# Setting the volume per atom of W2Mo2Se5S3 (P3m1) through the biaxial strain in the (0001) plane

At which biaxial strain in the (0001) plane does the volume per atom of W2Mo2Se5S3 (P3m1) reach 18.552 Å³, within 0.050 Å³? We answer this with PBE+D3(BJ) calculations in VASP 6.6.1. The choice of setting is limited to -3, -2, -1 and 0 %.

First run: 0 %, giving 18.851 Å³. The value so far is too high. Since stretching a crystal usually gives it more volume, the next setting is −2 %. It gives 18.247 Å³. A straight line through the last two runs reaches the target at about −1.0 %. The nearest available setting is −1 %. It gives 18.551 Å³. The result meets the target of 18.552 Å³ within the tolerance. The search ends after three runs.